A formation energy of −2.4399 eV/atom, within 0.1000 eV/atom, is looked for among 16 crystals of space group Imm2. Candidates are calculated singly with SevenNet-0 in SevenNet 0.13.0.

For each candidate, the mean atomic mass is known beforehand. These values are listed here.

| candidate | mean atomic mass (u) |
|---|---|
| SrCaCdPt2 | 126.05 |
| CdSiO3 | 37.70 |
| HfTaSiO6 | 53.72 |
| GaInTeS2 | 75.25 |
| BaTiAl2O6 | 33.52 |
| Ba3SrBiSb | 138.39 |
| HfTiTaN3 | 74.89 |
| AlGaInP3 | 50.74 |
| AlGa2As3 | 65.20 |
| BaAl2SnO6 | 40.60 |
| In3AsPN | 77.39 |
| W2MoN3 | 84.28 |
| Pt3Ru | 171.58 |
| TaMoN2 | 76.23 |
| Sc2Al2InN5 | 32.87 |
| TaNbN2 | 75.47 |

For crystals of space group Imm2, earlier results indicate that the formation energy is mostly higher when the mean atomic mass is higher. This trend was applied when selecting candidates.

The search is started with SrCaCdPt2. Its formation energy is found to be −0.7823 eV/atom.

The value lies above the target, and a candidate with a lower mean atomic mass is taken: HfTaSiO6 (53.72 u), which gives −2.5066 eV/atom.

−2.5066 eV/atom is calculated for HfTaSiO6, so the target is met.